## Targeting a specified mean nearest-neighbour distance in LiAlSi (half-Heusler) through control of pressure

At what pressure does LiAlSi (half-Heusler) attain a mean nearest-neighbour distance of 2.4893 Å, to within 0.0050 Å? Calculations with r2SCAN in GPAW are used to answer this. Calculations are available only at the following settings: 0, 2.5, 5, 7.5 and 10 GPa.

The search begins at 0 GPa, where the result is 2.5661 Å.
So far the value is too high. It is known that pressure usually brings the atoms closer together. The search therefore moves to 2.5 GPa, and the result is 2.5362 Å.
A straight line through the last two results reaches the target at about 6.4 GPa. The nearest available setting, 7.5 GPa, gives 2.4875 Å.
This agrees with the target of 2.4893 Å within the tolerance, and the search ends after three runs.